Calculations with VASP 6.6.1 at the PBEsol level are used to find the pressure at which Cu2ClF (P4/mmm) has a mean nearest-neighbour distance of 2.2287 Å ± 0.0008 Å. No runs are provided outside the set 0, 2, 4 and 8 GPa.

Run 1: 0 GPa, result 2.2309 Å. The current value is too high. Since pressure usually brings the atoms closer together, the next setting is 2 GPa, which gives 2.2303 Å. The last two runs, joined by a straight line, give an estimate of 7.3 GPa. At 8 GPa, the nearest setting available, the result is 2.2149 Å. The results at 2 GPa and 8 GPa enclose the target. A run at 4 GPa, between the two, gives 2.2264 Å. The search ends without a match. The target 2.2287 Å lies between the results for the adjacent settings 2 GPa and 4 GPa, and both are outside the tolerance. 2 GPa comes closest (2.2303 Å). A straight line between the two results gives about 2.8 GPa.